Biaxial strain in the (001) plane as a control on the mean nearest-neighbour distance of Ba2ZrTiO6 (Pmm2)

We sought the biaxial strain in the (001) plane at which the mean nearest-neighbour distance of Ba2ZrTiO6 (Pmm2) reached 2.1278 Å to within 0.0020 Å, using SevenNet-0+D3(BJ) calculations in SevenNet 0.13.0. Only the settings -3, -2, -1 and 0 % were accessible to the calculations.

Starting at 0 %, we obtained 2.1522 Å. -1 % came next and gave 2.1427 Å. It was chosen because the value had been too high and stretching a crystal usually moves its atoms apart. A straight line through the last two runs reached the target at about -2.6 %. The nearest available setting was -3 %, which gave 2.1141 Å. A linear estimate from the last two runs put the target near -2.0 %, so we ran at -2 %, the closest setting available. It gave 2.1288 Å. This was within the tolerance, and the search ended after four runs.